# Screening crystals that contain vanadium for a target formation energy

Aim: a crystal among 10 crystals that contain vanadium with a formation energy of -0.3196 eV/atom, within 0.0300 eV/atom. Method: PBEsol in GPAW, one candidate at a time. Before starting, I collect the known mean nearest-neighbour distance of each candidate from earlier calculations in a table.

| candidate | mean nearest-neighbour distance (Å) |
|---|---|
| TaVC2 (P-6) | 2.04 |
| Ta2VRu2N5 (P-6m2) | 2.10 |
| V3B2 (P4/mbm) | 2.08 |
| Ta2VP3 (P-6) | 2.40 |
| VNi2Si (Heusler) | 2.45 |
| ScZrTaV (Pmm2) | 2.84 |
| LuVGe4 (F222) | 2.67 |
| ZrVTeS7 (P1) | 2.30 |
| V2O5 (I4/mmm) | 1.78 |
| V3AsP2 (Cmcm) | 2.39 |

Earlier results for crystals that contain vanadium show that those with a larger mean nearest-neighbour distance mostly have a higher formation energy. I use this to guide the choice of the next candidate.

The first candidate is ScZrTaV, which gives 0.2617 eV/atom. Too high. The next candidate has a smaller mean nearest-neighbour distance: VNi2Si (2.45 Å). The result is -0.4124 eV/atom. Too low. The next candidate has a larger mean nearest-neighbour distance: LuVGe4 (2.67 Å). The result is -0.3033 eV/atom. This crystal is the one I was looking for, so the search ends here.